## Determination of the thickness of a film with (10-10) faces that gives GaAs (wurtzite) a specified band gap

The objective is a band gap of 0.700 eV for GaAs (wurtzite), to within 0.020 eV, by adjusting the thickness of a film with (10-10) faces. Each run is a PBEsol calculation in GPAW 26.7.0. All crystal structures had been relaxed with PBE before the present calculations were made. Calculations are available only at the following settings: 7, 10.5, 14 and 17.5 Å.

The search begins at 7 Å, which gives 1.080 eV. The opening run was placed at the end of the range and returned a value above the target. This leaves candidate settings on one side only. The run at 10.5 Å follows and yields 0.881 eV. The previous step moved toward the target without reaching it. A run further on, at 14 Å, yields 0.702 eV. The result is close enough to the target, and the search stops after three runs.